The task is to bring the density of ZnCdTe2 (R3m) to 5.30 g/cm³, within 0.01 g/cm³, by changing the biaxial strain in the (0001) plane. Each run is a MACE-MPA-0 calculation in MACE 0.3.16. Only a fixed set of settings can be used. These are 0, +0.75, +1.5 and +2.25 %.

Our first calculation is at 0 %. It yields 5.41 g/cm³. With the value too high, and knowing that stretching a crystal usually lowers its density, we choose +0.75 %. This run gives 5.36 g/cm³.

A linear estimate puts the target at about +1.65 %. We choose the nearest setting, +1.5 %. The run gives 5.30 g/cm³. It is within the tolerance. So three runs were enough to reach the target.